**Finding the biaxial strain in the (100) plane that gives BeCl2 (Ibam) a target volume per atom**

Using rVV10 in the unnamed plane-wave code, the biaxial strain in the (100) plane was adjusted from run to run to bring the volume per atom of BeCl2 (Ibam) to 21.9 Å³, within 0.1 Å³. The available settings are limited to -2, -1, 0, +1 and +2 %.

At 0 %, the starting point, the result is 21.6 Å³.

The current value is too low, and stretching a crystal usually gives it more volume. The search therefore continued with +2 %, which produced 22.1 Å³.

From a linear estimate the target should lie at roughly +1.2 %. The run is made at +1 %, the closest available setting, and returns 21.9 Å³.

This is within the tolerance of the target, so the search ends here.

All of the runs described above are given in the following table, in the order in which they were made.

| strain (%) | volume per atom (Å³) |
|---|---|
| 0 | 21.6 |
| 2 | 22.1 |
| 1 | 21.9 |